**Which of the crystals with the cubic perovskite structure has the wanted lattice parameter a**

We have 11 crystals with the cubic perovskite structure. We want one whose lattice parameter a is 4.8377 Å, give or take 0.0700 Å. Candidates are calculated one by one with SevenNet-0 in SevenNet 0.13.0. For each candidate we already have the mean atomic mass:

| candidate | mean atomic mass (u) |
|---|---|
| NdCuO3 | 51 |
| RbEuCl3 | 69 |
| CsTlF3 | 79 |
| NdNiO3 | 50 |
| CaZrO3 | 36 |
| PbTiO3 | 61 |
| KTaO3 | 54 |
| BaTiO3 | 47 |
| KSnI3 | 108 |
| CaTiO3 | 27 |
| SrTiO3 | 37 |

Earlier work on crystals with the cubic perovskite structure helps here. In those crystals, the lattice parameter a mostly rises as the mean atomic mass rises. So we pick candidates accordingly.

Our first choice is PbTiO3. The calculation gives 3.9719 Å. The value falls short. We choose CsTlF3 next, since its mean atomic mass, 79 u, is higher. It gives 4.7966 Å. CsTlF3 meets the target with 4.7966 Å. The search took two runs.